Calculations with MACE-MPA-0 in MACE were used to find the share of Ag replaced by Na that brings the transverse speed of sound of Ag2GeS3 (Cmc2_1) to 1.641 km/s within 0.020 km/s. Within this data set, the setting takes the values 25, 50, 75 and 100 % only.

At 100 %, the first calculation yields 2.215 km/s. A value that is too high at the very end of the range leaves only the settings on one side to be tried, and the search accordingly moved to 75 %, where the result was 1.946 km/s. Drawing a straight line through the last two points places the target at about 47 %. The run at 50 %, the nearest available setting, gives 1.700 km/s. The target has not yet been reached in this direction. A run further on, at 25 %, gives 1.640 km/s. With this result inside the tolerance, the search is complete. It required four runs.